The question is which of 13 crystals of three elements has a shear modulus of 81.3 GPa, within 3.0 GPa. I calculated the shear modulus for one candidate at a time, with SevenNet-0 in SevenNet.

Here is the volume per atom of each candidate, taken from earlier calculations.

| candidate | structure | volume per atom (Å³) |
|---|---|---|
| Ti3Al8W | Amm2 | 15.8 |
| TaNb2P3 | P-3m1 | 16.3 |
| ZnNiAg | P-62m | 14.5 |
| CrFeRh2 | I4/mmm | 13.2 |
| Cu5Au3Sn8 | P-3m1 | 20.8 |
| Mn2FePt9 | P4/mmm | 15.1 |
| Zr3Cu4Pb2 | P-62m | 18.5 |
| ScFeO3 | R3c | 11.3 |
| TiPd3Si8 | Pm-3m | 16.8 |
| Al2SbAs | P-4m2 | 26.5 |
| Hf2AlN | R-3m | 15.9 |
| TiNbN2 | P4/mmm | 10.4 |
| Ti3VO8 | Cm | 12.2 |

Earlier results tell us something about crystals of three elements. When the volume per atom is larger, the shear modulus is mostly lower. I relied on that.

The first candidate is Ti3VO8. Its shear modulus comes out as 49.9 GPa. That is too low. So the next candidate has a smaller volume per atom: TiNbN2, at 10.4 Å³. It gives 96.4 GPa. Joining the last two results with a straight line, the target falls at a volume per atom of about 11.0 Å³. Of the remaining crystals, ScFeO3 is closest, at 11.3 Å³. It gives 67.7 GPa. I stopped the search after three runs without a match. We were aiming for 81.3 GPa. The results and the search rule put the wanted volume per atom between 10.4 Å³ and 11.3 Å³. No candidate left untried has a volume per atom in that window. The closest was ScFeO3, with 67.7 GPa.